Target effective hole mass for LuSc2AlO6 (P-6m2): a search over pressure

Using the unnamed code with PBEsol, the search determines the pressure at which the effective hole mass of LuSc2AlO6 (P-6m2) equals 1.215 mₑ, within a tolerance of 0.006 mₑ. The available settings are 0, 1.5, 3 and 6 GPa, and runs at any other setting are not possible.

The search begins at 1.5 GPa, where the calculation gives 1.181 mₑ. This is too low, and a single run does not show which way the setting should move, so a second run follows at 6 GPa. It gives 1.265 mₑ. The linear estimate from the last two runs is about 3.3 GPa. Taking the nearest available setting, 3 GPa, the calculation gives 1.216 mₑ. This meets the target within the allowed tolerance, and the search ends with three runs in total.